This search covers 14 crystals of space group Pmmm that contain tin. The target is a bulk modulus of 139.2 GPa, within 4.0 GPa, and each candidate gets its own SevenNet-0 run in SevenNet. We already have the formation energy of every candidate from earlier calculations. The table shows them.

```json
[
  {"candidate": "ZrHf2SnO8", "formation energy (eV/atom)": -3.04},
  {"candidate": "CoCuAuSn", "formation energy (eV/atom)": 0.10},
  {"candidate": "Zr2SiSnO8", "formation energy (eV/atom)": -2.59},
  {"candidate": "NiAuPd4Sn2", "formation energy (eV/atom)": -0.37},
  {"candidate": "Ti2SiSnO8", "formation energy (eV/atom)": -2.50},
  {"candidate": "Co2Cu2AgAuSn2", "formation energy (eV/atom)": 0.12},
  {"candidate": "Hf2SiSnO8", "formation energy (eV/atom)": -2.72},
  {"candidate": "BaSrTiSnO6", "formation energy (eV/atom)": -2.69},
  {"candidate": "Hf2GeSnO8", "formation energy (eV/atom)": -2.58},
  {"candidate": "TiSi2SnO8", "formation energy (eV/atom)": -2.39},
  {"candidate": "GeSnO4", "formation energy (eV/atom)": -1.60},
  {"candidate": "NiAgPd4Sn2", "formation energy (eV/atom)": -0.34},
  {"candidate": "ZrSiGeSnO8", "formation energy (eV/atom)": -2.16},
  {"candidate": "Si2GeSnO8", "formation energy (eV/atom)": -2.00}
]
```

Among crystals of space group Pmmm that contain tin, formation energy and bulk modulus mostly move in opposite directions: a higher formation energy tends to mean a lower bulk modulus. This guides our choice.

The search begins with Co2Cu2AgAuSn2. The result is 119.1 GPa. Since the result is too low, the next candidate has a lower formation energy: NiAuPd4Sn2, at -0.37 eV/atom, giving 139.8 GPa. This crystal is the one we were looking for.